We search for the pressure that brings the elastic constant C13 of ZrB2 (P6/mmm) to 159 GPa ± 2 GPa, using PBEsol in Quantum ESPRESSO. The accessible settings are limited to 0, 2.5, 5, 7.5 and 10 GPa.

At 0 GPa, the first calculation yields 129 GPa. Since the first run, at the extreme setting, came out too low, the search can only move in one direction. 5 GPa comes next and gives 145 GPa. The last two runs, joined by a straight line, point to about 9.4 GPa. At 10 GPa, the nearest setting available, the result is 160 GPa. This meets the target within the tolerance, which ends the search.